Among 12 crystals of space group P2_1/m, we want one whose band gap comes to 0.414 eV, within 0.080 eV. The calculations use r2SCAN in VASP 6.6.1, one candidate at a time.

Here is the mean nearest-neighbour distance for each candidate, as found in earlier calculations:

| candidate | mean nearest-neighbour distance (Å) |
|---|---|
| Ge2SiN4 | 1.7741 |
| ZrRuSi | 2.5448 |
| Ge2SnN4 | 1.8638 |
| HfTiSe4 | 2.6180 |
| In2O3 | 2.1634 |
| Na3MnAsCO7 | 1.7472 |
| SnPb2S3 | 2.7933 |
| MnWB4 | 1.8915 |
| YSc2N3 | 2.2665 |
| CuAg2Sn | 2.7536 |
| SiGe3 | 2.4121 |
| Ge3Sn | 2.5246 |

To choose well, we use what earlier results show for crystals of space group P2_1/m, namely that a larger mean nearest-neighbour distance mostly comes with a smaller band gap.

We begin with Ge3Sn, and the result is 0.000 eV. The value is below the target. We move to a smaller mean nearest-neighbour distance and pick SiGe3, with 2.4121 Å, which gives 0.252 eV. A straight line through the last two results puts the target at a mean nearest-neighbour distance of about 2.3398 Å. Of the crystals left, YSc2N3 comes nearest, with 2.2665 Å, and it gives 0.422 eV. That is the crystal we wanted. The search ends here.